For ZnS (P6_3mc), the biaxial strain in the (0001) plane is adjusted until the volume per atom comes to 20.2 Å³, within 0.1 Å³. The volume per atom is calculated with PBE in VASP 6.6.1. Runs are available only at 0, +1.2, +2.4 and +3.6 %.

Run one is at +1.2 % and gives 20.5 Å³.
So far the result is too high. Because stretching a crystal usually gives it more volume, the search moved to 0 %. That run gave 20.2 Å³.
This is within the tolerance of the target, so the search stops.